## Finding the pressure at which HfO2 (P4_2/nmc) reaches a target lattice parameter c

We sought the pressure at which the lattice parameter c of HfO2 (P4_2/nmc) reaches 5.211 Å, within 0.006 Å, using PET-OMat-S calculations in UPET. Only the settings 0, 2, 4 and 8 GPa are accessible in the present set of runs.

At 0 GPa, the initial calculation yields 5.240 Å.

At this stage the result was too high. It is known that pressure usually shortens the lattice parameters, so 4 GPa was chosen next, giving 5.180 Å.

A straight line through the last two runs reaches the target at about 1.9 GPa. The nearest available setting, 2 GPa, gives 5.209 Å.

Since this result is within the tolerance, no further runs were needed. In total, the search took three runs.